## The minimum direct gap across crystals that contain germanium: locating a target value

We search 10 crystals that contain germanium for one with a minimum direct gap of 3.754 eV within 0.100 eV, calculating minimum direct gap with MS2 in GPAW for one candidate at a time. The calculations used structures relaxed at the r2SCAN level.

The mean atomic mass of each candidate is known beforehand and listed below.

```
candidate                  mean atomic mass (u)
MgCu2GeTe4 (I-42m)                         91.8
Tl2GeSnCl6 (Pm)                            81.3
Na2SrGeS4 (I-42m)                          41.8
SrGeO3 (cubic perovskite)                  41.6
ZrGeO4 (I-4m2)                             38.0
NaGeI3 (R3m)                               95.3
ZrSi2GeO8 (C2)                             29.0
NaGeNO (R3m)                               31.4
SiGe5 (I-4m2)                              65.2
SiGeO4 (P321)                              27.5
```

The selection is guided by earlier results for crystals that contain germanium: in these, the minimum direct gap mostly falls as the mean atomic mass rises.

The first candidate, SrGeO3, gives a minimum direct gap of 1.086 eV.

The value falls short of the target. SiGeO4, whose mean atomic mass is lower at 27.5 u, is calculated next. It gives 4.369 eV.

A linear estimate in mean atomic mass gives about 30.1 u. The best match left is ZrSi2GeO8 (29.0 u), with 5.074 eV.

The rule of thumb fails for ZrSi2GeO8, showing that mean atomic mass is an incomplete guide. Further candidates are evaluated. Since the result is too high, the next candidate has a higher mean atomic mass. ZrGeO4, with 38.0 u, gives 3.698 eV.

This crystal is therefore identified as the one sought, and no further candidates are examined.